# Selecting one of the crystals of space group Imma by its volume per atom

Which of 15 crystals of space group Imma has a volume per atom of 13.01 Å³, within 0.20 Å³? The volume per atom is calculated for one candidate at a time, with LDA in SIESTA 5.4.2. Each candidate's mean atomic mass is known beforehand, as listed below.

```
candidate  mean atomic mass (u)
ZnCdSiO4                     39
BaPbO3                       79
MgZnSnO4                     39
Mg2SnO4                      33
InCuSnO4                     52
MgAlGaO4                     26
ZnCdGeO4                     45
AlCuW                        91
Zr3TiN2                      58
SrSnO3                       51
AlInCdO4                     45
AlCuIr                       94
Mg2ZrO4                      29
WMoO6                        47
PdPbO2                       86
```

Earlier results for crystals of space group Imma show that those with a higher mean atomic mass mostly have a larger volume per atom. This trend guided the choice of candidates. First, MgAlGaO4 is tried. It gives a volume per atom of 9.84 Å³. This is too low. A crystal with a higher mean atomic mass is next. This is BaPbO3, with a mean atomic mass of 79 u. It gives 15.62 Å³. This lies above the target. A lower mean atomic mass is needed. ZnCdSiO4 has 39 u and gives 10.63 Å³. By a linear estimate, the target lies at a mean atomic mass of about 58 u. The nearest candidate left is Zr3TiN2 (58 u). It gives 14.59 Å³. From the last two results, a linear estimate gives a mean atomic mass of about 50 u. The next candidate is SrSnO3, with 51 u. It gives 13.12 Å³. This crystal is the one sought. The search needed five runs in total.